For WMoS4 (Pm), we seek the biaxial strain in the (001) plane at which the mean nearest-neighbour distance comes to 2.399 Å within 0.001 Å, using PBE+D3(BJ) calculations in VASP 6.6.1. Calculations are available only at -1, -0.5, 0, +0.5 and +1 %, so the answer must be chosen from these settings.

The first run, at 0 %, gives 2.401 Å. It is known that stretching a crystal usually moves its atoms apart. The present value is too high, so the search moves to -0.5 % and obtains 2.398 Å. This agrees with the target of 2.399 Å within the tolerance, so the search ends after two runs. By interpolation, a value of precisely 2.399 Å is expected near -0.333 %.